At which biaxial strain in the (001) plane does the volume per atom of ZnSe (zinc blende) come to 22.55 Å³, within 0.02 Å³? Calculations with PBE+D3, carried out in VASP 6.6.1, are used to answer this. Calculations can be carried out only at the following settings: -2.4, -1.6, -0.8 and 0 %.

Starting at 0 %, the calculation gives 22.68 Å³. The result so far is too high, and since stretching a crystal usually gives it more volume, the setting -1.6 % is the appropriate next step. It gives 22.39 Å³. Drawing a straight line through the last two points puts the target near -0.72 %. The next run is therefore made at -0.8 %, the nearest available setting, and gives 22.54 Å³. The target is thus met within the tolerance, and the search concludes after three runs.